Target: a density of 4.32 g/cm³ for Ga2SeS (P6_3mc), within 0.01 g/cm³. Setting varied: biaxial strain in the (0001) plane. Method: revPBE+D3 in GPAW 26.7.0. The data set covers -0.75, 0, +0.75 and +1.5 % and no other settings.

The search begins at 0 %, with a result of 4.41 g/cm³. The current value is too high. The next setting is +0.75 %, because stretching a crystal usually lowers its density. The result is 4.36 g/cm³.

A linear estimate from the last two runs gives about +1.35 %. We run at the nearest setting, +1.5 %, and get 4.32 g/cm³. The target is met within the tolerance. The search ends after three runs.